Question: at which biaxial strain in the (001) plane does the electronic permittivity of TiO2 (I4_1/amd) reach 6.675, within 0.010? We answer it with calculations using PBEsol in VASP. The available settings are -3, -1.5, 0, +1.5 and +3 %. There are no runs at any other setting.

First run, at 0 %: 6.716. +3 % next, since the result is too high and a single run shows no direction. It gives 6.810. Draw a straight line through the last two points: it hits the target near -1.3 %. We take -1.5 %, the closest setting, and get 6.647. Between -1.5 % and 0 % there is no further setting, and the target of 6.675 lies between their results. Neither is close enough. The nearest is -1.5 % with 6.647, and a straight line through the two results crosses 6.675 at about -0.9 %.